The question was at which biaxial strain in the (001) plane the mean nearest-neighbour distance of Ta2O5 (Cmmm) would be 1.925 Å, with a tolerance of 0.002 Å. It was answered by runs with MACE-MPA-0+D3(BJ) in MACE. Calculations could be carried out only at -1.6, -0.8, 0, +0.8 and +1.6 %.

A first calculation at 0 % yielded 1.946 Å.
It was known that stretching a crystal usually moves its atoms apart. As the value was too high, -0.8 % was chosen next, and it gave 1.936 Å.
From the last two runs, a linear estimate placed the target at roughly -1.68 %. The nearest setting available was -1.6 %, which gave 1.926 Å.
The result lay within the tolerance around the target of 1.925 Å, so no further run was made.